### Share of Al replaced by Zn required for a given lattice parameter b in Ti2Al3Cu (Cm)

The share of Al replaced by Zn at which Ti2Al3Cu (Cm) attains a lattice parameter b of 3.863 Å, within 0.001 Å, is sought through calculations with PBE in VASP. The computed data cover only the settings 0, 5.56, 8.33 and 16.67 %.

The search starts at 0 %, with 3.838 Å. A value below the target at the outermost setting leaves settings on one side only. The next, 5.56 %, yields 3.850 Å.

A linear estimate places the target at about 11.6 %. The run at the nearest setting, 8.33 %, yields 3.851 Å. Continuing in the same direction to 16.67 % gives 3.863 Å. This meets the target within the tolerance and concludes the search.